Which of 10 crystals that contain tin has a band gap of 0.64 eV, within 0.10 eV? The band gap is calculated for one candidate at a time with G0W0@HSE06 in VASP. Structure relaxation was done separately, with r2SCAN, before these calculations.

Each candidate's mean atomic mass is available in advance, as listed here.

```
candidate   structure  mean atomic mass (u)
Hf3SnO8            P2                    65
Si3Sn             R3m                    51
HfSnS4            I-4                    71
Zn2Sn2As3P         C2                    78
MgSnPbSe3        P3m1                    98
ZrSnPb2O6      P4/mmm                    72
MgSnPbTe3        P3m1                   122
SiSn           P6_3mc                    73
ZnSnP2          P-4m2                    62
MgSnPbS3         P3m1                    74
```

Earlier results for crystals that contain tin show that those with a higher mean atomic mass mostly have a smaller band gap. This guides the choice.

1. For ZnSnP2, the first candidate, the band gap comes out as 1.50 eV.
2. Too high. The next choice is HfSnS4, whose mean atomic mass is higher at 71 u. It yields 3.30 eV.
3. The result for HfSnS4 lies further from the target, although the mean atomic mass suggested otherwise. The search continues with this in mind. Since the value is above the target, a candidate with a higher mean atomic mass follows: MgSnPbSe3, at 98 u. Result: 0.62 eV.

This crystal meets the criterion, so no further candidates are checked.